### Identifying a crystal with a specified volume per atom among crystals that contain sulfur

We looked for a volume per atom of 17.0 Å³, within 0.5 Å³, among 9 crystals that contain sulfur. One candidate at a time was calculated with PBE in VASP. The candidates and their known mean atomic mass are listed below.

```
candidate                  mean atomic mass (u)
MoPbS4 (P4/mmm)                              72
Be3S (Fm-3m)                                 15
PbS (P3_212)                                120
Ga2TeS5 (F-43m)                              53
TaAgS2 (P-4m2)                               88
Mg5CdS6 (P2)                                 36
SnPb2S3 (P1)                                105
ZnAuS3 (cubic perovskite)                    72
Nb2WS2 (P-3m1)                               87
```

Among crystals that contain sulfur, a higher mean atomic mass mostly goes with a larger volume per atom, according to earlier results. We use this to guide the search. Be3S was calculated first and gave a volume per atom of 10.4 Å³. The value was too low. The next candidate, Ga2TeS5, has a higher mean atomic mass of 53 u, and it gave 33.8 Å³. A straight line through the last two results puts the target at a mean atomic mass of about 26 u. Of the remaining candidates, Mg5CdS6 comes nearest, at 36 u, and it gave 18.4 Å³. After three runs, no candidate met the search criterion. The values obtained, together with the selection rule, place the mean atomic mass of the sought crystal between 15 u and 36 u. No remaining untested crystal has a mean atomic mass in that range. The nearest value, 18.4 Å³, was obtained for Mg5CdS6.